Which of 9 crystals that contain chlorine has a band gap of 4.6 eV, within 0.2 eV? I calculate the band gap candidate by candidate with PBEsol in VASP.

Earlier calculations give the following formation energy for the candidates.

```
candidate	structure	formation energy (eV/atom)
LiVNCl	P-6m2	-0.7743
CsSnI2Cl	Pmmm	-1.2052
Cs2Ge2Br3Cl3	P-4m2	-1.3190
LiH2ClO	Cmcm	-1.4361
Rb4HCl3	I4/mmm	-1.5178
BaMgPCl	P4/nmm	-1.2991
CsCl	zinc blende	-1.9102
Rb3BrCl2	P-3m1	-1.9365
Na2TeBr3Cl3	R3m	-1.0385
```

For crystals that contain chlorine, earlier results show the formation energy and the band gap mostly moving in opposite directions: a higher formation energy, a smaller band gap. I choose the candidates with this in mind.

1. I start with Na2TeBr3Cl3. Its band gap comes out as 2.0 eV.
2. Since the result falls short of the target, I choose Rb4HCl3, with a lower formation energy of −1.5178 eV/atom. It yields 3.3 eV.
3. The last value is too low. I continue with CsCl, whose formation energy of −1.9102 eV/atom is lower, and get 4.5 eV.

With this crystal the target is met, and I end the search after three runs.